Calculations with PBEsol in GPAW 26.7.0 were run on 10 crystals of two elements, one at a time, to find one whose density reached 5.25 g/cm³ within 0.20 g/cm³.

The mean atomic mass of each candidate was already known:

```
candidate     structure  mean atomic mass (u)
Ag2S       antifluorite                    83
CdAg2            I4/mmm                   109
SiGe              P-6m2                    50
MgCd               Pmma                    68
CoAs2              Pa-3                    70
AuSb3            P4/mmm                   141
Zn3W         Cu3Au type                    95
ZrAl             P4/mmm                    59
VS              WC type                    42
Mn3Ge          P6_3/mmc                    59
```

Earlier results for crystals of two elements showed that those with a higher mean atomic mass mostly had a higher density. This guided the choice of candidates.

1. The first crystal calculated was CdAg2, with a result of 10.34 g/cm³.
2. Too high, so a crystal with a lower mean atomic mass was taken next: VS (mean atomic mass 42 u). It gave 5.36 g/cm³.

Its result lay within the tolerance, so this was the crystal looked for. The search ended after two runs.